## Volume per atom of BaSb2O6 (P-31m) as a function of biaxial strain in the (0001) plane

The aim was to find the biaxial strain in the (0001) plane at which the volume per atom of BaSb2O6 (P-31m) reached 16.257 Å³, within 0.030 Å³. This was answered with r2SCAN calculations in the unnamed code. Only the settings -1.2, 0, +1.2 and +2.4 % were available for the runs.

At -1.2 %, the first run gave 15.639 Å³. The next setting, +1.2 %, was chosen on the side indicated by the fact that stretching a crystal usually gives it more volume, as the value so far was too low. It gave 16.041 Å³.

The last two runs, joined by a straight line, met the target near +2.5 %. The next run used +2.4 %, as near as was available, and gave 16.240 Å³. With this the target was reached within the tolerance. The search took three runs in total.